For a set of 10 crystals that contain molybdenum, a candidate with a shear modulus of 117.8 GPa, within 4.0 GPa, was sought. The calculations were performed with the unnamed plane-wave code and PBEsol, one candidate at a time.

Earlier calculations provide the mean nearest-neighbour distance for every candidate. These values are given below.

```
candidate,mean nearest-neighbour distance (Å)
CuIrMo2 (Pmm2),2.6760
HfMo2 (cubic Laves),2.8011
Al3Ru4Mo (I4/mmm),2.5875
WMoGeC (P3m1),2.2928
ZrMoN2 (P4/mmm),2.2075
Al8NiCuMo2 (P4/mmm),2.5397
TaPt6Mo (P-6m2),2.7217
PtWMo2 (P4/mmm),2.7671
Nb2Mo2CN3 (P3m1),2.1663
VMo4Si2Ge (I4/mcm),2.5068
```

Earlier results for crystals that contain molybdenum show that those with a larger mean nearest-neighbour distance mostly have a lower shear modulus. This trend was used to guide the choice of candidates.

The first candidate was HfMo2, for which a shear modulus of 72.4 GPa was obtained. The value being below the target, the next candidate was Al3Ru4Mo, which has a smaller mean nearest-neighbour distance (2.5875 Å). It gave 119.1 GPa. This crystal is therefore the one that was sought, and the search was ended.